## Strain along a shortest lattice vector under uniaxial stress and the ionisation energy of WMo3S8 (single layer)

Calculations with HSE06@PBE in GPAW are used to identify the strain along a shortest lattice vector under uniaxial stress that brings the ionisation energy of WMo3S8 (single layer) to 6.031 eV, within 0.005 eV. The crystal structures used in these calculations had previously been relaxed with r2SCAN. For this purpose, computations are limited to the values 0, +1.5, +3 and +4.5 %.

The search begins at 0 %, where the result is 6.061 eV.
At the limit of the range the value obtained was higher than required. The search therefore moves inward to +1.5 %, for which the calculation gives 6.034 eV.
This agrees with the target within the tolerance, so no further calculation is required.